The question in this section is which of 9 crystals that contain indium has an effective electron mass of 0.067 mₑ, to within 0.010 mₑ. The effective electron mass was calculated one candidate at a time with WC in SIESTA 5.4.2. Values of the band gap from earlier calculations are available for all the candidates and are listed in the table.

| candidate | band gap (eV) |
|---|---|
| Al4In2Sb3As3 (Cm) | 0.313 |
| In4SiO8 (C2/m) | 0.926 |
| ScIn5N6 (P31m) | 0.709 |
| ScZn2Al2InO8 (Pm) | 2.474 |
| ScGa2InSe6 (R3) | 0.437 |
| InTl2I3 (Cmmm) | 0.896 |
| ScAlIn2N4 (Cm) | 1.317 |
| YSc2InN4 (P2/m) | 0.700 |
| Sc4In3N7 (R3m) | 0.765 |

Previous results indicate that, for crystals that contain indium, those with a larger band gap tend to have a larger effective electron mass as well. I used this to select the candidates. The search started with InTl2I3, giving an effective electron mass of 0.270 mₑ. As this is too high, a crystal with a smaller band gap was needed, and Al4In2Sb3As3, at 0.313 eV, gives 0.052 mₑ. A linear estimate based on the last two results suggests a band gap of about 0.353 eV. Of the remaining crystals, ScGa2InSe6 (0.437 eV) lies nearest to this, and its result is 0.074 mₑ. Since this is within the tolerance, the search ended here with the crystal that was being looked for, having needed three runs.